**Screening films that contain arsenic for a target electron affinity**

Using VASP 6.6.1 with HSE06+D3(BJ), I determine which of 14 films that contain arsenic has an electron affinity of 4.16 eV, to within 0.04 eV, by calculating one candidate after another. The crystal structures were relaxed beforehand with r2SCAN.

Known values of the band gap, from earlier calculations, for each candidate:

```
candidate          crystal structure    film  band gap (eV)
In3Sb2As(100)                  I-4m2   6.8 Å            0.8
Ga3Sb2As(010)                   Imm2  19.0 Å            1.0
BaAgAs(11-20)               P6_3/mmc   9.1 Å            1.0
Ga2InSbAs2(11-20)               P3m1   4.3 Å            2.1
AlIn2SbAs2(100)                 Imm2   4.4 Å            2.1
BeSnAs2(110)                   I-42d  15.8 Å            1.0
GaIn2SbAs2(010)                 Imm2   6.4 Å            0.8
GaIn2Sb2As(010)                 Imm2  19.9 Å            0.5
Ga4Sb3As(010)                     Cm   4.3 Å            1.7
Ga3In2As4P(11-20)                R3m   8.2 Å            1.8
Al2InSb2As(010)                   Cm   6.6 Å            0.8
In3AsPN(010)                      Cm   8.1 Å            1.6
InAs(10-10)                 wurtzite  14.9 Å            1.0
CdGeAs2(110)                   I-42d   4.2 Å            1.5
```

In earlier results for films that contain arsenic, the ones with a larger band gap have mostly shown a smaller electron affinity. This guides which candidate I try next.

1. I start with BeSnAs2(110). Its electron affinity comes out as 4.32 eV.
2. Too high. The next candidate has a larger band gap: CdGeAs2(110) (1.5 eV). The result is 4.17 eV.

This is the crystal sought. The search is complete.